# Selecting one of the crystals that contain zinc by its band gap

Target: a band gap of 1.2 eV ± 0.1 eV. Candidates: 11 crystals that contain zinc. Method: HSE06, VASP 6.6.1, one candidate per run. The candidates and their mean nearest-neighbour distance, as obtained in earlier calculations, are set out below.

```
candidate	mean nearest-neighbour distance (Å)
MgZnO2 (Pmc2_1)	1.9691
Zn4CdSe3S2 (I-4m2)	2.4286
ZnCu2GeS4 (Aem2)	2.2608
ZnSiO3 (R-3)	1.8124
MgZnS2 (P3m1)	2.3754
ZnAlNO (Pmc2_1)	1.8657
ZnAgPO4 (I-4)	1.7198
ZnCdSe2 (P3m1)	2.5348
Mg3ZnSe4 (P-43m)	2.5197
ZnPb4Te5 (C2/m)	3.0002
ZnIn2S4 (P-42m)	2.3954
```

Within crystals that contain zinc, the mean nearest-neighbour distance and the band gap have so far tended to move in opposite directions, those with a larger mean nearest-neighbour distance mostly having a smaller band gap. This informs the selection.

1. The search starts with Mg3ZnSe4, which gives 3.2 eV.
2. The result exceeds the target. The next candidate therefore has a larger mean nearest-neighbour distance: ZnPb4Te5 (3.0002 Å), which gives 0.3 eV.
3. Since the value lies below the target, ZnCdSe2 is chosen for its smaller mean nearest-neighbour distance of 2.5348 Å. Its result is 1.6 eV.

Search concluded without a match. On the results so far and the selection rule, the sought crystal should have a mean nearest-neighbour distance between 2.5348 Å and 3.0002 Å, yet none of the remaining candidates falls within that interval. The closest value obtained was that of ZnCdSe2, at 1.6 eV.